**Screening point defects in crystals that contain oxygen for a chosen change in volume per atom**

We search 14 point defects in crystals that contain oxygen for one with a change in volume per atom of 2.7 %, within 0.5 %. Each candidate is calculated separately with r2SCAN in GPAW.

We already have the distance to the site's neighbours of every candidate from earlier calculations. The table shows them.

| candidate | crystal structure | defect | mean distance to neighbours (Å) |
|---|---|---|---|
| Ta3VO10 | Amm2 | 10% N | 1.9845 |
| GeSn3O8 | Immm | Cl-doped, cell of 24 atoms | 2.3939 |
| Na5H7Se4O18 | P-1 | S-doped, cell of 34 atoms | 1.3472 |
| SiGe2SnO8 | C2/m | 12.5% Cl | 2.4849 |
| BaReO3 | cubic perovskite | 25% Bi | 2.2361 |
| ZrO2 | P4_2/mnm | 25% F | 2.2938 |
| HfWO5 | Pm | 20% N, +2% biaxial strain in the (100) plane | 1.9940 |
| CaSb2O6 | P-31m | 16.7% N | 2.0671 |
| HfO2 | rutile | 12.5% F | 2.2970 |
| Ba2ZrSnO6 | P4/mmm | 16.7% N | 2.1132 |
| Si3SnO8 | Cmmm | Ag-doped, cell of 24 atoms | 2.0297 |
| LiTaO3 | R-3 | 25% W | 1.9879 |
| Ba2LaNbO6 | C2/m | 16.7% Cl | 2.6462 |
| BaBiO3 | C2/m | 16.7% C | 2.1940 |

We use a trend from earlier results for point defects in crystals that contain oxygen: where the distance to the site's neighbours is larger, the change in volume per atom is mostly larger. We start with LiTaO3 with 25% W, which gives −0.8 %. Too low. Next is BaBiO3 with 16.7% C, whose distance to the site's neighbours is larger, at 2.1940 Å. The result is 0.0 %. The value is below the target. We move to a larger distance to the site's neighbours and try HfO2 with 12.5% F (2.2970 Å), which gives 2.4 %. This crystal fits, and the search is done after three runs.